We want the thickness of a film with (001) faces at which SrS (rock salt) has a band gap of 2.85 eV, to within 0.01 eV. The runs use PBE+D3(BJ) in CP2K. The available settings are 9, 12, 14.9 and 17.9 Å. There are no runs at any other setting.

The first calculation, at 12 Å, yields 2.88 eV. Too high, and one run alone gives no direction. At 17.9 Å the result is 2.83 eV. The target lies between the results at 12 Å and 17.9 Å, so next is 14.9 Å, between the two. It gives 2.85 eV. That meets the target of 2.85 eV within the tolerance, which ends the search.